Using VASP 6.6.1 and HSE06, the minimum direct gap of 11 crystals that contain sulfur is calculated candidate by candidate until one reaches 2.62 eV within 0.10 eV. These values were computed on structures relaxed beforehand with PBEsol. The candidates, with their known mean atomic mass, are:

| candidate | structure | mean atomic mass (u) |
|---|---|---|
| Y2MgS4 | spinel | 47.2 |
| GeS2 | I-42d | 45.6 |
| MgZn4SeS4 | R3m | 49.3 |
| CaPbS2 | R-3m | 77.8 |
| ZnHgSeS | Pmm2 | 94.3 |
| Cu2S | Pn-3m | 53.1 |
| ZnBeS2 | R3m | 34.6 |
| KHS | P2_1/m | 24.1 |
| ZrHfS4 | I-4m2 | 66.3 |
| CsAgP2S6 | Imm2 | 49.5 |
| Zn2CdHgS4 | P3m1 | 71.5 |

Here we rely on earlier results for crystals that contain sulfur, in which a higher mean atomic mass mostly goes together with a smaller minimum direct gap.

For MgZn4SeS4, the first candidate, the result is 2.86 eV.

To bring the value down, Cu2S is calculated (mean atomic mass 53.1 u, higher): 2.60 eV.

Here we have found the crystal in question, and no further run is needed.